Among 10 zinc-doped crystals, the one with a maximum gap near the Fermi level of 3.17 eV, within 0.10 eV, is sought. The maximum gap near the Fermi level is calculated for one candidate at a time with rVV10 in the unnamed plane-wave code. The candidates are listed below together with their distance to the site's neighbours, taken from earlier calculations.

| candidate | crystal structure | defect | mean distance to neighbours (Å) |
|---|---|---|---|
| GeSe | Pnma | Zn-doped, cell of 32 atoms | 2.4247 |
| GeSb2Te4 | R3m | Zn-doped, cell of 28 atoms | 2.6570 |
| LiAlO2 | P4_12_12 | Zn-doped, cell of 32 atoms | 2.1375 |
| Ga3InTeS3 | P3m1 | Zn-doped, cell of 32 atoms | 2.4376 |
| BN | P6_3/mmc | Zn-doped, cell of 48 atoms | 1.8914 |
| GeBi2Te4 | R-3m | Zn-doped, cell of 28 atoms | 3.3400 |
| Ga4Te3S | Cm | Zn-doped, cell of 32 atoms | 2.6073 |
| GeS2 | P4_2/nmc | Zn-doped, cell of 24 atoms | 2.3272 |
| HgCN2 | P2_1/c | Zn-doped, cell of 32 atoms | 2.0053 |
| Sc2Ge2Te5 | P-3m1 | Zn-doped, cell of 36 atoms | 3.3059 |

For zinc-doped crystals, a larger distance to the site's neighbours has been found in earlier results to go mostly with a smaller maximum gap near the Fermi level, and the selection was guided accordingly.

The search is started with Zn-doped GeBi2Te4, which gives 0.66 eV.

A crystal with a smaller distance to the site's neighbours is required because the result lies below the target. Zn-doped GeS2, with a distance to the site's neighbours of 2.3272 Å, is calculated next and gives 0.76 eV.

With the result below the target, Zn-doped HgCN2 is selected next for its smaller distance to the site's neighbours of 2.0053 Å. This yields 1.69 eV.

As the value falls short of the target, a candidate with a smaller distance to the site's neighbours is chosen, namely Zn-doped BN (1.8914 Å), which yields 3.19 eV.

As this value lies within the tolerance of the target, the search among the crystals was concluded with this candidate.